## Target formation energy across crystals of space group I-4

Target: a formation energy of -1.0820 eV/atom, within 0.1000 eV/atom. Candidates: 9 crystals of space group I-4. Method: PBEsol in VASP, one candidate per run.

Earlier calculations give the mean nearest-neighbour distance of each candidate:

```
candidate  mean nearest-neighbour distance (Å)
ZrTiS4                                    2.28
Sr2WMoO8                                  1.92
ZrHfNb2O8                                 2.01
SiSnS4                                    2.18
Si4GeSnC2                                 2.07
InCdSbS4                                  2.51
Ga5Sb4N                                   2.31
AlNO4                                     1.44
NaLi3H8N4                                 1.32
```

Within crystals of space group I-4, earlier results indicate that the formation energy is mostly higher where the mean nearest-neighbour distance is larger. This guides which candidate comes next.

1. The first run, on Si4GeSnC2, yields 0.2213 eV/atom.
2. The value exceeds the target, which points to a smaller mean nearest-neighbour distance. AlNO4, with 1.44 Å, gives -1.1535 eV/atom.

This crystal is the one sought, and the search ends.